We determine the strain along [010] under uniaxial stress at which the volume per atom of Si3GeSn2 (Imm2) reaches 25.136 Å³ within 0.020 Å³, using PBEsol calculations in GPAW. We considered exclusively the values -1.5, 0, +1.5 and +3 %.

The first run, at +1.5 %, gives 25.005 Å³. The value so far is too low. Since stretching a crystal usually gives it more volume, the next run uses +3 % and gives 25.137 Å³. This value is within the tolerance, and the search stops here after two runs.